## Matching a chosen minimum direct gap among crystals of three elements: a worked exercise

Exercise: search 11 crystals of three elements for a minimum direct gap of 1.7 eV. The tolerance is 0.1 eV. We calculate one candidate at a time with r2SCAN in GPAW. Before these calculations, all structures had been relaxed with PBE.

The mean atomic mass of each candidate is already known. It is listed below.

\begin{tabular}{lr}
\hline
candidate & mean atomic mass (u) \\
\hline
LiTaO3 (R-3) & 47.18 \\
HfGeO4 (P-4m2) & 52.52 \\
SrMg2Bi2 (P-3m1) & 110.84 \\
YGaN2 (Cm) & 46.66 \\
LuGaO3 (R32) & 58.54 \\
GeC2O6 (C222) & 21.41 \\
Pb2SeS (R-3m) & 131.36 \\
GaAlAs2 (Pmn2\_1) & 61.64 \\
Al3Ga5As8 (P3m1) & 64.31 \\
LiPbI3 (cubic perovskite) & 118.97 \\
Ga3InN4 (P-43m) & 47.50 \\
\hline
\end{tabular}

For crystals of three elements, earlier results link the mean atomic mass to the minimum direct gap. A higher mean atomic mass mostly comes with a smaller minimum direct gap. The search follows this trend.

First we take LiTaO3. Its minimum direct gap is 4.9 eV.

This is too high. So we choose a crystal with a higher mean atomic mass: LiPbI3, with 118.97 u. It gives 1.7 eV.

The tolerance is met. We have found the crystal after two runs.